**Finding the biaxial strain in the (0001) plane that gives Bi2Te (P-3m1) its wanted volume per atom**

Which biaxial strain in the (0001) plane gives Bi2Te (P-3m1) a volume per atom of 35.901 Å³, within 0.030 Å³, is the question here, and calculations with SevenNet-l3i5 in SevenNet 0.13.0 settle it. Only the settings -0.75, 0, +0.75 and +1.5 % enter the calculations, so the answer must come from among them.

The search starts at +1.5 %, where the result is 36.308 Å³. The current result is too high, and stretching a crystal usually gives it more volume. The next run therefore uses 0 % and yields 35.916 Å³. With this result inside the tolerance, the search concludes.